Target: a formation energy of −3.049 eV/atom, within 0.100 eV/atom, among 10 crystals that contain hafnium. Each candidate is calculated separately with PBEsol in GPAW.

Values of the mean nearest-neighbour distance from earlier calculations are given for each candidate in the table below.

<table>
<tr><th>candidate</th><th>structure</th><th>mean nearest-neighbour distance (Å)</th></tr>
<tr><td>Hf6TaNbC8</td><td>C2/m</td><td>2.2718</td></tr>
<tr><td>Hf3SnS8</td><td>I-42m</td><td>2.4802</td></tr>
<tr><td>CaHfAl2O6</td><td>Imm2</td><td>1.9401</td></tr>
<tr><td>Hf6AlSiC4</td><td>P-6m2</td><td>2.3582</td></tr>
<tr><td>HfTi2NbO8</td><td>Cmmm</td><td>1.9908</td></tr>
<tr><td>HfCoSi</td><td>half-Heusler</td><td>2.4841</td></tr>
<tr><td>HfSnPb2O6</td><td>R3m</td><td>2.1146</td></tr>
<tr><td>Hf4ZnAu</td><td>C2/m</td><td>2.9041</td></tr>
<tr><td>HfSiGeSnO8</td><td>Pm</td><td>1.9078</td></tr>
<tr><td>HfCo6Ge6</td><td>P6/mmm</td><td>2.4290</td></tr>
</table>

Among crystals that contain hafnium, a larger mean nearest-neighbour distance mostly goes with a higher formation energy, according to earlier results. The choice of the next candidate follows this trend. First, CaHfAl2O6 is calculated, giving −3.156 eV/atom. The result is too low. HfTi2NbO8, with a larger mean nearest-neighbour distance of 1.9908 Å, follows and gives −3.061 eV/atom. This is within the tolerance of the target, so this crystal is the one sought.